The aim is to identify, among 8 crystals of space group P4/m, a crystal whose transverse speed of sound is 4.41 km/s within 0.04 km/s. Calculations with SevenNet-l3i5 in SevenNet 0.13.0 are performed on one candidate at a time.

Earlier calculations provide the mean nearest-neighbour distance of each candidate, as listed in the following table.

```
candidate,mean nearest-neighbour distance (Å)
Cr4FeCoB4,2.035
Na2TaNbO6,2.108
Li2NbSbO6,2.069
Li2NbBiO6,2.099
Li2TaNbO6,2.072
Li2NbVO6,1.999
Fe2CoNi2,2.466
Sr2HfSnO6,2.193
```

For crystals of space group P4/m, the transverse speed of sound has been found in most cases to decrease as the mean nearest-neighbour distance increases, which informs the selection of the next candidate.

The first candidate is Fe2CoNi2, and its transverse speed of sound comes out at 2.95 km/s.

This result is too low, so a crystal with a smaller mean nearest-neighbour distance is taken next: Li2NbBiO6, whose mean nearest-neighbour distance is 2.099 Å. It gives 3.41 km/s.

Since the value falls short of the target, the search turns to a crystal with a smaller mean nearest-neighbour distance, namely Li2NbVO6 (1.999 Å). The result is 4.71 km/s.

A linear estimate from the last two results puts the target near a mean nearest-neighbour distance of 2.022 Å. Of the candidates still available, Cr4FeCoB4, at 2.035 Å, is closest, and its calculation yields 4.39 km/s.

This crystal is therefore the one sought, and the search concludes.